**Finding the pressure that gives ZnO (wurtzite) a target width of the top valence band**

The question is at which pressure the width of the top valence band of ZnO (wurtzite) reaches 1.86 eV, within 0.02 eV. I answered it with PBE calculations in the unnamed plane-wave code. For this one, runs can be done at -2, -1, 0, 0.9, 2.1, 4.5, 9 and 22.5 GPa and nowhere in between.

Starting at 4.5 GPa, the run gives 1.78 eV. Too low, but a single run doesn't show the trend. A second run at 0 GPa gives 1.71 eV. A straight line through the last two runs reaches the target at about 9.64 GPa. The nearest available setting is 9 GPa, which gives 1.85 eV. The result is within the tolerance around the target, which ends the search after three runs.